This part asks at which biaxial strain in the (0001) plane the density of NiCu3 (R-3m) comes to 9.04 g/cm³, with a tolerance of 0.01 g/cm³. To answer this, calculations were run with CHGNet 0.3.0 in the chgnet package. Only a fixed set of settings is available for the runs, namely -1, -0.5, 0, +0.5 and +1 %.

The search starts at 0 %, where the result is 8.99 g/cm³. At this stage the value is too low. Since stretching a crystal usually lowers its density, the search moved to -0.5 %, and the calculation there gave 9.04 g/cm³. The run at -0.5 % gives 9.04 g/cm³, which is close enough to 9.04 g/cm³. This took two runs.